This page tracks a search: what strain along [100] under uniaxial stress brings the mean nearest-neighbour distance of TiWSi2 (Pm) to 2.5282 Å, to within 0.0020 Å? The calculations use PBEsol in VASP. Only -0.8, 0, +0.8 and +1.6 % are available as settings for the runs.

We start at 0 % and get 2.5066 Å.

So far the result is too low. We know that stretching a crystal usually moves its atoms apart, so the next run uses +0.8 % and gives 2.5196 Å.

The linear estimate from the last two runs points to about +1.33 %, so we run the nearest setting, +1.6 %, and get 2.5287 Å.

This lies within the tolerance, so the search stops here after three runs.